Matching a target Fermi velocity among crystals of two elements

Using PBEsol in the unnamed code, we calculate the Fermi velocity of 9 crystals of two elements one after another until one reaches 2.291 ×10⁵ m/s within 0.300 ×10⁵ m/s. All crystal structures are relaxed beforehand with PBE.

For every candidate, the mean atomic mass is already known and appears in the following table.

```
candidate  structure  mean atomic mass (u)
IrRu3           R-3m                123.86
Co2Cu         I4/mmm                 60.47
Ni2Cu         I4/mmm                 60.31
CuPt2         I4/mmm                151.24
Ni3Ir           R-3m                 92.07
Cd2Bi         P6/mmm                144.60
CuIr2         I4/mmm                149.33
Cd2Bi           Fmmm                144.60
Co3Ir           R-3m                 92.25
```

The choice follows a trend from earlier results for crystals of two elements: those with a higher mean atomic mass mostly show a higher Fermi velocity. Starting with CuPt2, we find a Fermi velocity of 3.490 ×10⁵ m/s. Being above the target, this points to a crystal with a lower mean atomic mass, and Cd2Bi (Fmmm), at 144.60 u, yields 9.577 ×10⁵ m/s. For Cd2Bi (Fmmm), the value departs from the target instead of approaching it, so mean atomic mass only partly guides the choice. We proceed with further candidates. Since the result is too high, the next candidate has a lower mean atomic mass. For Co2Cu (60.47 u), we obtain 3.358 ×10⁵ m/s. This is too high, so we turn to a crystal with a lower mean atomic mass: Ni2Cu, with 60.31 u, gives 2.187 ×10⁵ m/s. This crystal is the one sought, and the search ends.